A target mean nearest-neighbour distance of 2.739 Å for TiNbAlRu (F-43m), within 0.002 Å, is approached by varying the pressure, with each run computed using MACE-MPA-0 in MACE. Only the settings 0, 2.5, 5, 7.5 and 10 GPa were accessible to the calculations.

At 0 GPa, a value of 2.752 Å is obtained.

The value obtained so far was too high. Since pressure usually brings the atoms closer together, the search was moved to 5 GPa, where 2.726 Å was obtained.

Linear estimation based on the last two runs gives a setting of about 2.5 GPa. The run at 2.5 GPa, the closest available, results in 2.739 Å.

The tolerance is therefore satisfied, and the search was completed after three runs.

The calculations described above are collected below, ordered as they were performed.

| pressure (GPa) | mean nearest-neighbour distance (Å) |
|---|---|
| 0 | 2.752 |
| 5 | 2.726 |
| 2.5 | 2.739 |